This entry looks for the pressure at which Na8Ti3SnO12 (C2) has a band gap of 3.011 eV, within 0.010 eV. The runs use PBEsol in VASP. The settings that can be computed are 0, 2, 4 and 8 GPa.

Starting at 0 GPa gives a value of 2.958 eV.

An extreme setting was tried first. The value it gave was too low. Only one direction is left open. With 2 GPa, the value is 3.013 eV.

This is within the tolerance of the target. The search ends.

Interpolation between the runs puts an exact value of 3.011 eV at about 1.93 GPa.